Finding the biaxial strain in the (001) plane that gives La (fcc) the wanted Drude plasma energy

The Drude plasma energy of La (fcc) depends on the biaxial strain in the (001) plane. Target: 6.189 eV, tolerance 0.020 eV. Each run is a PBEsol calculation in the unnamed plane-wave code. We can run at -2, -1, 0, +1 and +2 % and at no other setting.

The first run is at 0 %. It gives 6.127 eV.

Below target. We try +2 % to learn which way to move. It gives 5.864 eV.

The last step went the wrong way. Next is −2 %, on the other side. It gives 6.316 eV.

By a straight line through the last two results, the target lies at about −0.9 %. Closest setting: −1 %. It gives 6.188 eV.

The result is close enough to 6.189 eV. The search ends here, after four runs.